# Finding the thickness of a film with (110) faces that gives CdTe (zinc blende) a wanted minimum direct gap

The aim is to find the thickness of a film with (110) faces at which CdTe (zinc blende) has a minimum direct gap of 1.673 eV, to within 0.010 eV. Runs are made with r2SCAN+D4 in the unnamed code. Possible runs are restricted to the settings 7, 9.4, 11.7 and 14 Å.

Run 1 is at 9.4 Å. It gives 1.875 eV.

The value is above the target. With a single point the direction is not yet known, so we try 7 Å next and get 1.917 eV.

The value moved further from the target, so the next setting, 11.7 Å, lies on the other side. It gives 1.749 eV.

The last step went the right way but not far enough, so the next run is at 14 Å, further on. It gives 1.673 eV.

Since this lies within the tolerance, the setting is accepted and the search ends.